### Searching crystals that contain molybdenum for a target density of states near the Fermi level

Among 9 crystals that contain molybdenum, one with a density of states near the Fermi level of 0.36 states/eV per atom (tolerance 0.05 states/eV per atom) is sought. Each candidate is calculated separately, rev-vdW-DF2 in VASP. The crystal structures had been relaxed with PBEsol before these calculations.

The table lists the mean atomic mass, known beforehand, for each candidate.

| candidate | structure | mean atomic mass (u) |
|---|---|---|
| MoN | NiAs type | 55.0 |
| Ir9Mo | P-6m2 | 182.6 |
| Rh9Mo | P-6m2 | 102.2 |
| TaMoN2 | P-3m1 | 76.2 |
| MoSi2 | I4/mmm | 50.7 |
| Al4Ni2Mo3 | C222 | 57.0 |
| WMoB8 | C2/m | 36.6 |
| Nb7Mo | I4/mmm | 93.3 |
| Al6WMo | C2/m | 55.2 |

The choice of candidates follows a trend seen earlier for crystals that contain molybdenum. Those with a higher mean atomic mass mostly have a higher density of states near the Fermi level.

Run 1, Rh9Mo: 1.43 states/eV per atom. Above target. Next is WMoB8, with a lower mean atomic mass of 36.6 u: 0.09 states/eV per atom. Drawing a straight line through the last two results gives about 49.8 u for the mean atomic mass. Of those left, MoSi2 (50.7 u) is nearest: 0.08 states/eV per atom. MoSi2 went the wrong way despite its mean atomic mass, so the mean atomic mass alone does not decide. Continuing. To bring the value up, TaMoN2 is chosen for its higher mean atomic mass (76.2 u). Result: 0.39 states/eV per atom. This crystal matches the target within the tolerance, which ends the search after four runs.